This search targets a Debye temperature of 251.6 K (within 8.0 K) among 15 crystals that contain platinum. I calculate candidates one by one with MACE-MPA-0 in MACE 0.3.16.

I use the known mean atomic mass of the candidates, given below, to guide the search.

```json
[
  {"candidate": "Ni2PdPt", "structure": "P4mm", "mean atomic mass (u)": 105},
  {"candidate": "Al5Co2PtRu2", "structure": "P4mm", "mean atomic mass (u)": 65},
  {"candidate": "PtP2", "structure": "Pa-3", "mean atomic mass (u)": 86},
  {"candidate": "PdPtGe2", "structure": "Pmc2_1", "mean atomic mass (u)": 112},
  {"candidate": "MnNi5Pt2", "structure": "Cmmm", "mean atomic mass (u)": 92},
  {"candidate": "CoCu2Pt", "structure": "Pmmm", "mean atomic mass (u)": 95},
  {"candidate": "MnCoPdPt", "structure": "Pmmm", "mean atomic mass (u)": 104},
  {"candidate": "Al2CuPt", "structure": "P2_1", "mean atomic mass (u)": 78},
  {"candidate": "NiAgPt2", "structure": "R-3m", "mean atomic mass (u)": 139},
  {"candidate": "CoPt5Si2Ge", "structure": "Pm", "mean atomic mass (u)": 129},
  {"candidate": "NiPt3Si4", "structure": "I4mm", "mean atomic mass (u)": 95},
  {"candidate": "Co2NiPt", "structure": "Cmmm", "mean atomic mass (u)": 93},
  {"candidate": "Zr2Pt2Si3Ge", "structure": "Pmm2", "mean atomic mass (u)": 91},
  {"candidate": "AlCuPt", "structure": "P3m1", "mean atomic mass (u)": 95},
  {"candidate": "Fe2Ni2Pt", "structure": "Cm", "mean atomic mass (u)": 85}
]
```

Earlier results for crystals that contain platinum show that those with a higher mean atomic mass mostly have a lower Debye temperature. I use this trend to guide the choice of the next candidate.

I start with MnNi5Pt2, whose Debye temperature comes out as 392.2 K. Too high. A crystal with a higher mean atomic mass comes next, namely CoPt5Si2Ge at 129 u, which gives 237.3 K. Since the value is too low, the next candidate should have a lower mean atomic mass. I take PdPtGe2 (112 u), which yields 255.3 K. The value agrees with 251.6 K within the tolerance, so this crystal is the answer to the search.